We want the lattice parameter a of Ca (fcc) at 5.0516 Å, within 0.0700 Å. Calculations with PET-OMat-S in UPET tell us which share of Ca replaced by Ag achieves this. The answer has to come from a fixed set of settings, because runs are possible only at 0, 25, 75 and 100 %.

We begin at 0 %, which gives 5.5201 Å. Our first choice is the setting at one end of the range, and the result is too high. Only one side is left to search. We continue with 75 %, which gives 4.4059 Å. A linear estimate from the last two runs points to about 32 %. We run at 25 %, the closest setting we have, and get 5.0761 Å. This result meets the target within the tolerance, and the search ends.

For reference, the table sets out all the runs so far, from first to last.

```
share replaced (%)   a (Å)
0                   5.5201
75                  4.4059
25                  5.0761
```